### A screen of crystals of space group C2 for a target formation energy

Our target is a formation energy of -2.724 eV/atom, within 0.080 eV/atom, among 9 crystals of space group C2. Candidates are calculated one at a time with PBEsol in VASP. The volume per atom of each candidate is known from earlier calculations and is listed below.

| candidate | volume per atom (Å³) |
|---|---|
| AlGa3Cd2Se8 | 25.3 |
| InAu4Sn | 19.3 |
| NaLi3Al4O8 | 11.1 |
| Tl2Fe2Ni2TeS3 | 18.9 |
| Ba3CaPd2O6 | 16.0 |
| Zr3Hf3O2 | 17.0 |
| Mg2Ge2SbAs2P | 25.4 |
| GaIn2Sb2As | 24.6 |
| Te8Se | 31.1 |

For crystals of space group C2, earlier results indicate that the formation energy is mostly higher where the volume per atom is larger. We rely on this when choosing candidates. We begin with InAu4Sn, whose formation energy comes out at -0.105 eV/atom. Being above the target, this calls for a candidate with a smaller volume per atom. NaLi3Al4O8, at 11.1 Å³, gives -2.732 eV/atom. That result lies within the tolerance, which makes this crystal the one sought. The search took two runs in total.